Our aim was to tune the pressure until the lattice parameter a of HfPbSO2 (Pmm2) came within 0.0050 Å of 4.0298 Å. All runs were done in VASP 6.6.1 with PBEsol. Our choice was restricted to the settings we could actually run, which were 0, 4, 8, 12 and 16 GPa.

At 0 GPa, the result is 4.0869 Å. Our current value is too high. From physics we expect that pressure usually shortens the lattice parameters. Following that, we chose 4 GPa, and it gave 4.0578 Å. From a straight line through the last two runs we expect the target at about 7.8 GPa. The nearest setting is 8 GPa, giving 4.0312 Å. That lies within the tolerance of the target, so no more runs are needed.

For reference, the following table collects every run described above in the order they were done.

```
pressure (GPa)   a (Å)
0               4.0869
4               4.0578
8               4.0312
```